## The Young's modulus of crystals of space group P3m1 that contain phosphorus and the search for a prescribed value

Among 12 crystals of space group P3m1 that contain phosphorus, a crystal is sought whose Young's modulus is 76.7 GPa, to within 2.0 GPa. For this purpose the Young's modulus is calculated candidate by candidate with PET-OMat-S+D3(BJ) using UPET 0.3.1.

Earlier calculations provide the volume per atom for every candidate. These values are collected in the following table.

<table>
<tr><th>candidate</th><th>volume per atom (Å³)</th></tr>
<tr><td>Al2GaSbP2</td><td>22.9</td></tr>
<tr><td>ZrPCl</td><td>22.7</td></tr>
<tr><td>CaMg2BiP</td><td>24.8</td></tr>
<tr><td>GaInP2</td><td>22.9</td></tr>
<tr><td>Al3As2P</td><td>21.9</td></tr>
<tr><td>Al2GaP3</td><td>20.2</td></tr>
<tr><td>Al2AsP</td><td>21.5</td></tr>
<tr><td>Al2GaP2N</td><td>16.8</td></tr>
<tr><td>Ga5InP6</td><td>21.1</td></tr>
<tr><td>Ga5InAs3P3</td><td>22.4</td></tr>
<tr><td>InBSbP</td><td>21.6</td></tr>
<tr><td>Al4Ga2Sb4AsP</td><td>26.3</td></tr>
</table>

In earlier results for crystals of space group P3m1 that contain phosphorus, the Young's modulus mostly falls as the volume per atom rises, a larger volume per atom going with a lower Young's modulus. This trend guides the selection.

The first candidate is Ga5InP6, for which a Young's modulus of 108.9 GPa is obtained. A crystal with a larger volume per atom is needed because the last value is too high. The choice falls on CaMg2BiP (volume per atom 24.8 Å³), which gives 76.5 GPa. The result lies within the tolerance of the target, so this is the crystal that was looked for, and the search is concluded after two runs.